For Ge3Sn (P-4m2), the mean nearest-neighbour distance should reach 2.5521 Å, within 0.0020 Å. The task is to find the biaxial strain in the (100) plane at which this happens. Each run is a PBE calculation in Quantum ESPRESSO. The set of possible settings is -2, -1, 0, +1 and +2 %, and no others can be run.

The search begins at 0 %. Here the result is 2.5652 Å. So far the result is too high. Since stretching a crystal usually moves its atoms apart, the next setting should be -2 %. The run with -2 % gives 2.5363 Å.

Following a straight line through the last two points, the target lies near -0.9 %. The next run is therefore at -1 %. It gives 2.5509 Å. The result of 2.5509 Å is within the tolerance. So the target is reached at -1 %. The search needed three runs.